# Selecting from crystals of space group R-3 by their band gap

Using PBEsol in GPAW 26.7.0, we calculate the band gap of 11 crystals of space group R-3 one at a time until one comes to 1.205 eV, within 0.200 eV.

The mean atomic mass needs no new calculation. The values for all candidates are these:

| candidate | mean atomic mass (u) |
|---|---|
| PdPt3As8 | 107.59 |
| Cu2IrReN6 | 58.96 |
| Al10CoW | 42.72 |
| Mn3WO6 | 44.46 |
| LuScB2O6 | 33.75 |
| NiPtF6 | 45.97 |
| TiZnI6 | 109.33 |
| La2MgBiO6 | 60.71 |
| TiZnCl6 | 40.74 |
| CuSnO3 | 46.05 |
| ScAlO3 | 23.99 |

For crystals of space group R-3, earlier results suggest that the band gap is mostly smaller where the mean atomic mass is higher. We let this guide the search. We start with Cu2IrReN6, which gives 0.000 eV. That is too low, so next comes a crystal with a lower mean atomic mass: TiZnCl6, whose mean atomic mass is 40.74 u. It gives 1.732 eV. From the last two results, a straight line reaches the target at a mean atomic mass of about 46.28 u. We take CuSnO3 (46.05 u), the nearest remaining candidate, and get 0.000 eV. Going by a linear estimate through the last two results, the target lies at a mean atomic mass near 42.36 u. Among the remaining crystals, Al10CoW is closest with 42.72 u, and it gives 0.000 eV. The results so far and the rule that guided the search indicate that the crystal we are after should have a mean atomic mass between 40.74 u and 42.72 u. None of the untried candidates falls in that range, so the search ends here without a match. The closest result was that of TiZnCl6, at 1.732 eV.